### The density of RbH (rock salt) as a function of share of Rb replaced by Cs

I now ask what share of Rb replaced by Cs brings the density of RbH (rock salt) to 2.8 g/cm³, allowing a tolerance of 0.1 g/cm³. To find out, I carried out a series of PBEsol calculations in VASP 6.6.1. Calculations are available only at the following settings: 0, 25, 50, 75 and 100 %.

At 100 %, the starting point, the result is 3.6 g/cm³. I began at one end of the range of settings, and the result there was too high. All remaining candidates lie on the opposite side, so the second run uses 50 %. It gives 3.2 g/cm³. I continued in the same direction, to 0 %, since the previous step had not gone far enough. The result there is 2.8 g/cm³. This lies within the tolerance of the target, so I end the search here, after three runs.